For 8 films that contain zirconium, a net spin moment per atom of 0.162 μB is sought, within 0.020 μB. One candidate at a time is calculated, using PBEsol in the unnamed code. Earlier calculations give the following values of mean nearest-neighbour distance for the candidates.

| candidate | crystal structure | film | mean nearest-neighbour distance (Å) |
|---|---|---|---|
| ZrTiCoSi2(100) | I-4m2 | 7.5 Å | 2.442 |
| Zr3MnCo2B3C3(100) | – | 10 Å, Mn at the surface | 1.814 |
| ZrTiCo(001) | – | 10 Å, Zr at the surface | 2.589 |
| GdZrPt6(111) | – | 9 Å, Zr at the surface | 2.776 |
| ZrVSe4(010) | Pc | 6.3 Å | 2.403 |
| Zr3VW2C6(11-20) | – | 9 Å, V at the surface | 2.112 |
| ZrTiAg(001) | – | 12 Å, Ti at the surface | 2.852 |
| Zr2MoN3(10-10) | – | 8 Å, Mo at the surface | 2.176 |

Earlier results are available for films that contain zirconium. They show that those with a larger mean nearest-neighbour distance mostly have a larger net spin moment per atom, and the candidates are chosen accordingly.

A first calculation is made for ZrTiAg(001). It gives 0.602 μB.

The value is too high. The next candidate, ZrVSe4(010), has a smaller mean nearest-neighbour distance (2.403 Å). For it, 0.167 μB is obtained.

This crystal is accordingly the one looked for, and no further crystals are examined.